Among 11 crystals that contain nitrogen, a crystal with a density of 9.24 g/cm³, within 0.20 g/cm³, was sought. The density was calculated for one candidate at a time with PBE in the unnamed code. The candidates and their known values of mean atomic mass are given in the table below.

| candidate | structure | mean atomic mass (u) |
|---|---|---|
| SiGe2Sn3N8 | Cm | 45.82 |
| La4N2O3 | Pnnm | 70.18 |
| Ga6SbAs3PN | Cm | 67.49 |
| YSc5N6 | C2/m | 33.14 |
| NbVCN | Pmm2 | 42.47 |
| Y3InN4 | R-3m | 54.70 |
| VWN2 | P6_3/mmc | 65.70 |
| TaNb6N7 | R-3m | 59.75 |
| ScAl3Ga2N6 | C2/m | 29.12 |
| Zr2Hf2NbVN6 | P3m1 | 63.94 |
| Al2GaN3 | Cm | 27.62 |

Among crystals that contain nitrogen, a higher mean atomic mass has mostly gone with a higher density in earlier results, and the selection was made accordingly.

The calculation for Al2GaN3, taken first, yields 4.16 g/cm³.

The value lies below the target. Zr2Hf2NbVN6, whose mean atomic mass is higher at 63.94 u, was calculated next and gives 9.45 g/cm³.

A straight line through the last two results puts the target at a mean atomic mass of about 62.50 u. Of the remaining candidates, TaNb6N7 (59.75 u) comes nearest and gives 9.18 g/cm³.

This crystal meets the criterion, and the search stops here.